### Screening crystals of two elements by volume per atom

This search looks for a volume per atom of 23.6 Å³, within 0.6 Å³, among 11 crystals of two elements, calculating one candidate at a time with PBE in VASP.

The table lists the known mean atomic mass of each candidate.

```
candidate,structure,mean atomic mass (u)
MoH4,P-1,20.00
NbTe,P6/mmm,110.25
CuMo7,Cmmm,91.90
LiGa2,cubic Laves,48.80
GaN,P4_2/mnm,41.87
KI,WC type,83.00
GaC2,Pnnm,31.25
SrCl2,P6/mmm,52.84
HfH,P6/mmm,89.75
AsH3,ReO3 type,19.49
Sc4Ta,Pm-3m,72.15
```

Earlier results for crystals of two elements show that a higher mean atomic mass mostly goes with a larger volume per atom. This guides the choice. Candidate one is LiGa2, at 18.4 Å³. This is too low, so the next candidate has a higher mean atomic mass: Sc4Ta, at 72.15 u. It gives 23.2 Å³. With this result, the crystal sought is found after two runs.